Take 11 crystals of four elements. We're looking for an effective electron mass of 0.275 mₑ, to within 0.020 mₑ. We compute one candidate at a time, with PBE in VASP.

First, the band gap of each candidate. These come from earlier calculations.

| candidate | structure | band gap (eV) |
|---|---|---|
| ZnCdHg2S4 | Cm | 0.31 |
| YScGa4N6 | Cm | 2.54 |
| HfGe2SnO8 | C222 | 1.84 |
| Mg2HfTiO6 | Fm-3m | 1.12 |
| Zn7HgTe7Se | Pm | 0.44 |
| YAl2BiO6 | R32 | 2.64 |
| KAlGeO4 | P6_3 | 3.71 |
| Sr2TiSnO6 | I4/m | 2.82 |
| Nb2MnCoSb2 | R3m | 0.30 |
| CsRb3PbCl6 | R-3c | 4.20 |
| Sr2ZrHfO6 | Pmm2 | 3.51 |

In crystals of four elements, earlier results link the two. A larger band gap mostly means a larger effective electron mass. We let that steer the choice.

The first run is KAlGeO4, and it gives 0.462 mₑ.

Above target. Next is Sr2TiSnO6, whose band gap is smaller, at 2.82 eV. We get 0.584 mₑ.

With Sr2TiSnO6 we drifted away from the target. So there's more to it than the band gap. Let's continue. Since the value exceeds the target, the next candidate has a smaller band gap. This is Mg2HfTiO6 (1.12 eV), which yields 0.271 mₑ.

That is close enough to 0.275 mₑ. We are done after three runs.